Which of 10 crystals of four elements has a minimum direct gap of 0.97 eV, to within 0.10 eV? We calculate the minimum direct gap with revTPSS in VASP 6.6.1, one candidate at a time.

From earlier calculations, the candidates have these values of mean nearest-neighbour distance:

```
candidate   structure  mean nearest-neighbour distance (Å)
AlIn2SbAs2       Imm2                                 2.56
ZrHfGe2O8         I-4                                 1.86
ZrTiPb2O6      P4/mmm                                 2.16
ZrGe2SnO6         R3m                                 2.01
Tl2CdSe2O6       R-3m                                 1.99
RbPbI2Br         Pmmm                                 3.30
Cs2AgBiBr6      Fm-3m                                 3.06
Mg4SiSnO8        P3m1                                 1.87
LaScB2S6          R-3                                 2.01
Y2GaInS6        P-6m2                                 2.53
```

We choose with a rule drawn from earlier results for crystals of four elements: a larger mean nearest-neighbour distance mostly means a smaller minimum direct gap.

Our first choice is LaScB2S6. Its minimum direct gap is 2.23 eV. The value exceeds the target, so we turn to a crystal with a larger mean nearest-neighbour distance. For AlIn2SbAs2, at 2.56 Å, the result is 0.34 eV. From a straight line through the last two results, the target should lie at a mean nearest-neighbour distance of about 2.38 Å. Among the remaining crystals, Y2GaInS6 is closest with 2.53 Å. Its result is 0.58 eV. Too low. The next candidate, ZrTiPb2O6, has a smaller mean nearest-neighbour distance (2.16 Å) and gives 1.71 eV. The search ends without a match. On the results so far and the rule guiding the search, the crystal sought should have a mean nearest-neighbour distance between 2.16 Å and 2.53 Å, yet none of the untried candidates falls in that range. The closest result was that of Y2GaInS6, at 0.58 eV.